For TiN (rock salt), the biaxial strain in the (110) plane is sought at which the volume per atom comes to 9.95 Å³ (within 0.02 Å³). The runs use r2SCAN in VASP. Only the settings 0, +1, +2 and +3 % are available for runs.

Starting at +2 %, the result is 9.80 Å³. +3 % is chosen next, because the value is too low and stretching a crystal usually gives it more volume. It gives 9.94 Å³. The target 9.95 Å³ is met within the tolerance, and the search ends.